### Shear strain between [0001] and [1-100] as a means of adjusting the Fermi velocity of WN (WC type)

The aim was to find the shear strain between [0001] and [1-100] that brings the Fermi velocity of WN (WC type) to 6.5 ×10⁵ m/s, within 0.1 ×10⁵ m/s. The calculations used r2SCAN in VASP. No setting other than 0, +2.25, +4.5 and +6.75 % is accessible to the calculations.

The first run, at +2.25 %, gave 7.2 ×10⁵ m/s.

Since one run alone gives no direction and the value was too high, a second run followed at +6.75 %. It yielded 6.6 ×10⁵ m/s. This lies within the tolerance of the target value. No further runs are needed.